**Finding a crystal with a chosen elastic constant C33 among crystals with the wurtzite structure**

The goal is an elastic constant C33 of 197.14 GPa, within 5.00 GPa, found among 9 crystals with the wurtzite structure. The elastic constant C33 of each candidate is calculated in turn with SevenNet-l3i5+D3(BJ) in SevenNet. For reference, the table below gives the mean nearest-neighbour distance of the candidates, taken from earlier calculations.

```
candidate	mean nearest-neighbour distance (Å)
InAs	2.6421
CdS	2.5401
GaAs	2.4546
ZnS	2.3310
CdSe	2.6524
CdTe	2.8270
ZnO	1.9893
SiC	1.8789
AlAs	2.4498
```

The choice is guided by earlier results for crystals with the wurtzite structure. There, crystals with a larger mean nearest-neighbour distance mostly had a lower elastic constant C33. For InAs, the first candidate, the calculation gives 87.15 GPa. The result is too low. We move to ZnS, whose mean nearest-neighbour distance is smaller at 2.3310 Å, and get 135.80 GPa. By a linear estimate, the target needs a mean nearest-neighbour distance of about 1.9388 Å. Among the remaining crystals, ZnO is closest at 1.9893 Å. Its result is 199.26 GPa. That matches 197.14 GPa within the tolerance, so this is our crystal.